For Au (fcc), the biaxial strain in the (111) plane was sought at which the strain normal to the plane equalled -2.00 % to within 0.20 %. All runs used rSCAN in GPAW. The calculations could be set up at -1.5, -0.75, +0.75 and +1.5 % and at no other settings.

At +0.75 %, the initial run yielded -1.17 %.

The last result was too high. The next setting, +1.5 %, was chosen on the side indicated by the fact that a crystal that is stretched in a plane usually gets thinner across it. It gave -2.11 %. That value lay within the tolerance, and the search was closed.